Screening crystals of three elements for a target transverse speed of sound

Among 13 crystals of three elements, the aim is a transverse speed of sound of 2.3 km/s within 0.1 km/s. Candidates are calculated one after another with LDA in SIESTA.

From earlier calculations, the mean nearest-neighbour distance of every candidate is already known, as listed below.

```
candidate  structure  mean nearest-neighbour distance (Å)
IrRuO4        I4_1md                                1.926
Mg3ZnO4       P4/mmm                                2.085
MgSiN2         I-42d                                1.830
Sn2SbCl        P-6m2                                3.061
ZnSnO3           R32                                2.024
NaLiCl2       P4/mmm                                2.638
AlIn2N3        I-4m2                                2.026
BiSbSe3         C2/m                                2.740
CoPtGe2         P2_1                                2.389
Hg6TeS5         P31m                                2.548
Sn3Te2Se       P-3m1                                3.065
KNbO3            R3m                                2.088
Zn3CuS4        P-43m                                2.263
```

Among crystals of three elements, a larger mean nearest-neighbour distance has mostly gone with a lower transverse speed of sound in earlier results, and the search uses this as a guide.

1. First comes CoPtGe2, whose transverse speed of sound comes out as 1.6 km/s.
2. Since the result is too low, the next candidate has a smaller mean nearest-neighbour distance. KNbO3, with 2.088 Å, gives 3.8 km/s.
3. According to a straight line through the last two results, the target corresponds to a mean nearest-neighbour distance near 2.293 Å. Zn3CuS4, whose mean nearest-neighbour distance of 2.263 Å is closest among those left, yields 2.4 km/s.

The target of 2.3 km/s is met within the tolerance by this crystal, and no further candidates are needed.